# Finding the share of W replaced by Hf that gives W3MoN4 (Pmn2_1) the wanted density

For W3MoN4 (Pmn2_1), I look for the share of W replaced by Hf that brings the density to 13.852 g/cm³, with a tolerance of 0.100 g/cm³. Each run is a PET-OMat-S calculation in UPET. The settings at which I am able to carry out runs are 0, 33.3, 50, 83.3 and 100 %.

A run at 0 % comes first, and it yields 14.167 g/cm³. Since I began at an extreme setting and the value was too high, every remaining candidate lies on one side of it. I therefore move to 33.3 % and obtain 13.610 g/cm³. Between the neighbouring settings 0 % and 33.3 % the result passes 13.852 g/cm³, but neither of them comes within the tolerance. Of the two, 33.3 % is closer, giving 13.610 g/cm³. If I draw a straight line between them, it meets the target at roughly 19 %.